Screening of crystals that contain copper for a given volume per atom

We looked for a volume per atom of 11.10 Å³, within 0.30 Å³, among 9 crystals that contain copper. One candidate at a time was calculated with PBEsol in Quantum ESPRESSO 7.5.

The mean atomic mass of each candidate is already known and is listed below.

```
candidate   structure  mean atomic mass (u)
YAl2Cu3O6        C2/m                 35.79
TiCuRu2           R3m                 78.39
Nb2Cu3Ag         P3m1                 80.72
AlInCu2Se4        I-4                 73.10
GaCuO2          P-6m2                 41.32
Cu3Ge            Pmmn                 65.82
TlCuO            Cmcm                 94.64
Zr2CoCu            Pm                 76.23
GaNi4CuSe8      F-43m                 71.41
```

In earlier results for crystals that contain copper, crystals whose mean atomic mass is higher mostly have a larger volume per atom. We rely on this trend when selecting candidates.

The first candidate was TiCuRu2, with a volume per atom of 13.61 Å³.

With the result above the target, we turned to Cu3Ge, whose mean atomic mass of 65.82 u is lower. It yielded 12.27 Å³.

Since the value was above the target, we chose a crystal with a lower mean atomic mass. The choice was GaCuO2, at 41.32 u, which gave 11.29 Å³.

It is therefore the crystal that was looked for. The search required three runs.